# Target lattice parameter a for ScIn2N3 (Cc): search over share of In replaced by Al

At which share of In replaced by Al does the lattice parameter a of ScIn2N3 (Cc) come to 10.5556 Å, within 0.0500 Å? Calculations with PBE in VASP 6.6.1 are used to answer this. Runs can be performed at 0, 25, 50, 75 and 100 %, and at no other setting.

At 50 %, the first run yields 10.2395 Å. This is below the target, and a single run does not show which way to go, so a second run is made at 100 %. It gives 9.9171 Å. A linear estimate based on the last two runs points to about 1 %, and the nearest available setting, 0 %, yields 10.6807 Å. The linear estimate from the last two runs is about 16 %. The run is made at 25 %, the nearest available setting, and gives 10.4547 Å. Neither 0 % nor 25 % gives a result within the tolerance of the target value, although the target of 10.5556 Å lies between their results and no setting lies between them. The best available result is 10.4547 Å, at 25 %. By linear interpolation, the target would be reached near 14 %.